# Selecting from crystals that contain cobalt by maximum lasting d-shell moment

Which of 12 crystals that contain cobalt has a maximum lasting d-shell moment of 0.41 μB, within 0.10 μB? To find out, we calculate the maximum lasting d-shell moment of one candidate after another with PBEsol+DMFT in w2dynamics 1.1.5 on the bands of Quantum ESPRESSO 7.5. These calculations start from structures that had previously been relaxed with r2SCAN. The DMFT results are for the paramagnetic state at 600 K. The following table lists the maximum instantaneous d-shell moment of each candidate, taken from earlier calculations.

| candidate | structure | max. instantaneous moment of a d shell (μB) |
|---|---|---|
| MnCo2Ge | Heusler | 3.58 |
| Ti2Co3Pt2Ir | C2/m | 1.59 |
| Co3Ni3Ir | R3m | 1.69 |
| NbAl5Co4 | P4/mmm | 1.72 |
| CoAuSn | I4/mmm | 1.48 |
| HfCo2Si2 | I4/mmm | 1.35 |
| TiCo2Si2 | I4/mmm | 1.63 |
| NbAlCo2 | Heusler | 1.71 |
| TiCoSi | P-62m | 1.61 |
| Co3InN | Pm-3m | 1.50 |
| ZrCo2Si2 | I4/mmm | 1.35 |
| Mn2AlCo4Ge | P4/mmm | 3.56 |

Among crystals that contain cobalt, a larger maximum instantaneous d-shell moment has mostly gone together with a larger maximum lasting d-shell moment in earlier results. The search uses this as a guide.

Starting with HfCo2Si2, we obtain a maximum lasting d-shell moment of 0.13 μB. Since the value is too low, the next candidate is Co3InN, with a larger maximum instantaneous d-shell moment of 1.50 μB. Its result is 0.57 μB. From a linear estimate through the last two results, the target lies near a maximum instantaneous d-shell moment of 1.45 μB. The closest remaining candidate is CoAuSn, at 1.48 μB, which gives 0.48 μB. The search is complete after three runs, with this crystal as the result.